The volume per atom of MgCdTe2 (I-42d) is to be brought to 33.87 Å³, within 0.01 Å³, by choosing the strain along [001] under uniaxial stress. Each run is a PBEsol calculation in the unnamed code. Only 0, +1, +2 and +3 % may be used as settings for the runs.

The first run, at +3 %, gives 33.93 Å³. The value so far is too high. Since stretching a crystal usually gives it more volume, the next setting to try is +1 %, which gives 33.81 Å³. A straight line through the last two runs reaches the target at about +2.0 %. The nearest available setting is +2 %, which gives 33.87 Å³. That is close enough to the target, so we stop here.